# Which of the crystals of space group R3 has the wanted band gap

Among 13 crystals of space group R3, I looked for one with a band gap of 1.2 eV to within 0.1 eV, running r2SCAN+rVV10 in VASP on one candidate after the other. These runs start from structures that had already been relaxed with PBEsol.

The following list gives the mean atomic mass of each candidate, known in advance.

```
candidate,mean atomic mass (u)
NaLiNb2O6,31
HfCdCuSnO6,57
Si3Ge3N8,30
Nb3MoO6,47
Al4GaIn3O12,36
GaIn3O6,51
AlGa2InO6,38
TiIn3O6,49
Ga3FeO6,36
Mn3WO6,44
LaFeBi2O6,71
Al4NiPt3,94
HfZn2SnO6,52
```

Earlier results for crystals of space group R3 show that those with a higher mean atomic mass mostly have a smaller band gap. That guides the choice of the next candidate.

1. I started with Nb3MoO6 and got a band gap of 0.0 eV.
2. The result is below the target, so I moved to a crystal with a lower mean atomic mass, namely Al4GaIn3O12 at 36 u. It gives 3.4 eV.
3. Linearly, the last two results point to a mean atomic mass near 43 u. The next candidate is Mn3WO6, whose mean atomic mass of 44 u is nearest, and it gives 1.2 eV.

That is within the tolerance, so this crystal is the one being looked for.